We want to find the shear strain between [0001] and [11-20] at which the mean nearest-neighbour distance of WMoN2 (P-3m1) reaches 2.120 Å, within 0.002 Å. We answer this with calculations using PBEsol in VASP. Only the following settings are possible for the runs: 0, +1.8, +3.6 and +5.4 %.

The first run is at 0 %. It gives 2.166 Å.

The search started at one end of the range, and the result was too high. That leaves only the settings on one side. I chose +1.8 % for the next run. The result was 2.150 Å.

The last two runs give a linear estimate of about +5.2 %. The nearest available setting is +5.4 %. It gives 2.119 Å.

This is within the tolerance, and the search is finished.